Screening crystals that contain nitrogen by density

Target: density of 2.995 g/cm³ ± 0.200 g/cm³ among 12 crystals that contain nitrogen. Candidates are calculated one by one with PET-OMat-S in UPET 0.3.1. Already available for all candidates is the mean atomic mass:

| candidate | structure | mean atomic mass (u) |
|---|---|---|
| Sc4InB2N7 | Cm | 30 |
| ZrHf2C2N | P3m1 | 81 |
| In5AsP3N | Cm | 76 |
| Ti2InCN2 | Cm | 42 |
| AlMoN2 | P-3m1 | 38 |
| AlWMo2N4 | Cm | 57 |
| Mg3H3N | Pm-3m | 13 |
| Ga3PN2 | Imm2 | 45 |
| Y4AlInN6 | P3m1 | 48 |
| Fe2N | P-31m | 42 |
| MgSiN2 | Pna2_1 | 20 |
| AlIn2SbN2 | P3m1 | 68 |

In earlier results for crystals that contain nitrogen, mean atomic mass and density mostly rise together: a higher mean atomic mass goes with a higher density. The next candidate is chosen on that basis.

First candidate: Fe2N, density 7.511 g/cm³.

Above target. Next is Mg3H3N, with a lower mean atomic mass of 13 u: 1.987 g/cm³.

Drawing a straight line through the last two results gives about 18 u for the mean atomic mass. Of those left, MgSiN2 (20 u) is nearest: 3.075 g/cm³.

This crystal meets the target within the tolerance. The search stops here.